**Finding the strain along [110] under uniaxial stress at which AlPtMo6 (Pm-3) reaches a target density**

We look for the strain along [110] under uniaxial stress that brings the density of AlPtMo6 (Pm-3) to 11.10 g/cm³ (tolerance 0.01 g/cm³), using PBEsol in VASP. Runs are possible only at -3, -1.5, 0, +1.5 and +3 %.

The first run, at 0 %, gives 10.98 g/cm³. The current result is too low. It is known that stretching a crystal usually lowers its density. This points to -3 %, which gives 11.10 g/cm³. This lies within the tolerance, so the search ends after two runs.